Runs with r2SCAN in VASP are to find the biaxial strain in the (0001) plane at which the density of ZrOs2 (P6_3/mmc) is 15.2 g/cm³, within 0.1 g/cm³. Runs are possible only at -2.4, -1.2, 0, +1.2 and +2.4 %.

At 0 % the result is 15.6 g/cm³.

So far the value is too high. It is known that stretching a crystal usually lowers its density, so the next run uses +2.4 % and gives 15.2 g/cm³.

This is within tolerance, and the search ends after two runs.